Which pressure gives CoRuSi4 (R-3m) a lattice parameter c of 20.037 Å, to within 0.010 Å? Calculations with PBEsol in VASP 6.6.1 are used to find out. Consider only 0, 2.5, 5 and 7.5 GPa, since runs at any other setting are not possible here.

Start with 0 GPa. The result is 20.239 Å. The current result is too high. It is known that pressure usually shortens the lattice parameters. The search therefore moves to 5 GPa, which gives 20.093 Å.

Drawing a straight line through the last two results puts the target near 6.9 GPa. The closest setting available is 7.5 GPa. It gives 20.032 Å. The result is within the tolerance of the target value, so no further run is needed. The search took three runs.